Goal: find which of 11 films with (010) faces has an ionisation energy of 5.9 eV, within 0.1 eV. We calculate the ionisation energy one candidate at a time with PBE in VASP 6.6.1.

For a start, here is the mean nearest-neighbour distance of each candidate from earlier calculations.

```
candidate          crystal structure                    film  mean nearest-neighbour distance (Å)
Ba2LaNbO6(010)                  C2/m                   9.2 Å                               2.1752
TiSiO4(010)                     Cmmm                   6.4 Å                               1.7976
Lu2YSc3In3N9(010)                  –  7 Å, Lu at the surface                               2.2806
Nb2O5(010)                      Pmmn                  13.0 Å                               1.8654
CaV2O6(010)                     C2/m                   3.7 Å                               1.7615
ZrHfO4(010)                     Pmmn                   7.2 Å                               2.0203
GeSnO4(010)                   P2_1/c                   7.5 Å                               1.8893
GaIn2SbAs2(010)                 Imm2                  13.1 Å                               2.5914
Al3Ga2Sb3As2(010)                 Cm                   6.4 Å                               2.5631
Sc4AlInN6(010)                  Pmmn                  14.2 Å                               2.1182
AlGa2N3(010)                    Imm2                   4.8 Å                               1.8706
```

Among films with (010) faces, a larger mean nearest-neighbour distance mostly goes with a lower ionisation energy in earlier results. We use that to guide the choice.

1. Starting with Sc4AlInN6(010): 3.3 eV.
2. Too low, so we chose CaV2O6(010), with a smaller mean nearest-neighbour distance of 1.7615 Å. It gives 7.2 eV.
3. The linear estimate points to a mean nearest-neighbour distance of about 1.8804 Å. Closest among the rest is GeSnO4(010), with 1.8893 Å. Result: 7.5 eV.
4. Not what the rule of thumb predicted: GeSnO4(010) is further off. Mean nearest-neighbour distance isn't everything here. On to the next. Since the value exceeds the target, the next candidate is ZrHfO4(010), whose mean nearest-neighbour distance is larger at 2.0203 Å. Its result is 5.9 eV.

This one fits 5.9 eV within the tolerance, so the search ends here after four runs.